The question is: what pressure brings the lattice parameter c of BaPbNCl (Pmm2) to 4.7212 Å, to within 0.0100 Å? The calculations use PBEsol in the unnamed code. For this question, the set of allowed settings is fixed: 0, 1.5, 3, 4.5 and 6 GPa.

We start at 3 GPa. The result is 4.7798 Å. At this point the result is too high. It is known that pressure usually shortens the lattice parameters. Applying this, the next setting is 4.5 GPa, and the run gives 4.7192 Å. This lies within the tolerance around the target, and the search is complete after two runs.